### Tuning the mean nearest-neighbour distance of SiGe4 (Imma) by biaxial strain in the (010) plane

We ask at which biaxial strain in the (010) plane the mean nearest-neighbour distance of SiGe4 (Imma) reaches 2.418 Å, within 0.002 Å, and answer with PBE calculations in CP2K 2026.2. Runs are available at -3, -2, -1 and 0 % and at no other setting.

We start at 0 % and obtain 2.464 Å. With the value too high, the study turns to the side that the physics favours, because stretching a crystal usually moves its atoms apart. It runs -2 % and obtains 2.432 Å. A straight line through the two latest points meets the target near -2.9 %. At -3 %, the closest available setting, we obtain 2.418 Å. With this the search reaches 2.418 Å within the tolerance and stops.